To find the strain along the line at right angles to a shortest lattice vector under uniaxial stress that gives GeSe (single layer) a mean nearest-neighbour distance of 2.5151 Å within 0.0010 Å, I ran PET-OMAD-S calculations in UPET. We can only run the calculations at -1.6, -0.8, 0, +0.8 and +1.6 %.

I started at 0 %, which gives 2.5246 Å. The value so far is too high. Since stretching a crystal usually moves its atoms apart, the next run was -0.8 %, which gave 2.5177 Å. The value moved toward the target but did not reach it. At -1.6 %, further along, it is 2.5105 Å. The search ends without a setting inside the tolerance. -1.6 % and -0.8 % are neighbours, and 2.5151 Å falls between their results, yet both miss it. -0.8 % comes closest with 2.5177 Å. Interpolating linearly between the two gives about -1.09 % for 2.5151 Å.